Which of 9 crystals that contain gallium has a formation energy of 0.889 eV/atom, within 0.100 eV/atom? Candidates are calculated one after another with r2SCAN+rVV10, run in the unnamed plane-wave code. Known volume per atom of the candidates, from previous calculations:

```json
[
  {"candidate": "GaInN2", "structure": "P3m1", "volume per atom (Å³)": 13.347},
  {"candidate": "HfGaN2F", "structure": "P-6m2", "volume per atom (Å³)": 12.019},
  {"candidate": "Ga4SbAsP2", "structure": "I-42m", "volume per atom (Å³)": 22.589},
  {"candidate": "Ga4Te3S3", "structure": "C2/m", "volume per atom (Å³)": 24.023},
  {"candidate": "LaSc2GaO6", "structure": "R3", "volume per atom (Å³)": 11.905},
  {"candidate": "Ba2TaGaO6", "structure": "Fm-3m", "volume per atom (Å³)": 12.977},
  {"candidate": "YGaInN3", "structure": "P3m1", "volume per atom (Å³)": 12.113},
  {"candidate": "Ga2CoS4", "structure": "P-3m1", "volume per atom (Å³)": 18.989},
  {"candidate": "GaBSb2", "structure": "P-6m2", "volume per atom (Å³)": 27.922}
]
```

The choice was guided by earlier results for crystals that contain gallium: where the volume per atom is larger, the formation energy is mostly higher as well. For YGaInN3, taken first, the formation energy is -0.684 eV/atom. To bring the result up, Ga2CoS4 is calculated next, with a larger volume per atom of 18.989 Å³. It gives -0.767 eV/atom. Contrary to the rule of thumb, the value for Ga2CoS4 lies further from the target. Evidently more than the volume per atom matters. The search proceeds. To bring the result up, GaBSb2 is calculated next, with a larger volume per atom of 27.922 Å³. It gives 0.842 eV/atom. This crystal meets the target. The search was completed in three runs.